The question here concerns Ti (hcp): for what share of Ti replaced by Sr is its lattice parameter c equal to 4.584 Å, within 0.004 Å? I address it with PBEsol, as implemented in the unnamed plane-wave code. The available data are limited to the settings 0, 2.08, 3.12 and 5.56 %.

The first run, at 5.56 %, gives 4.669 Å.

I began at one end of the range of settings, and the result there was too high. All remaining candidates lie on the opposite side, so the second run uses 2.08 %. It gives 4.612 Å.

From the last two runs, a linear estimate puts the target at roughly 0.4 %. At 0 %, the nearest available setting, the result is 4.586 Å.

This lies within the tolerance of the target, so I end the search here, after three runs.

The table below lists all the runs described above, in the order in which I made them.

| share replaced (%) | c (Å) |
|---|---|
| 5.56 | 4.669 |
| 2.08 | 4.612 |
| 0 | 4.586 |